For SiC (zinc blende), the lattice parameter a should reach 4.4329 Å, within 0.0050 Å. The task is to find the share of C replaced by P at which this happens. Each run is a PBE calculation in VASP. The set of possible settings is 0, 3.7, 6.25 and 12.5 %, and no others can be run.

I started at 3.7 %. This gives 4.4093 Å. So far the value is too low. A single run cannot show the direction. The next run is at 0 %. It gives 4.3794 Å. A linear estimate from the last two runs puts the target near 6.6 %. The closest setting I can use is 6.25 %. The result there is 4.4295 Å. This value is close enough to 4.4329 Å. No further runs are needed.

The table below lists all runs described above, in the order they were made.

```
share replaced (%)   a (Å)
3.7                 4.4093
0                   4.3794
6.25                4.4295
```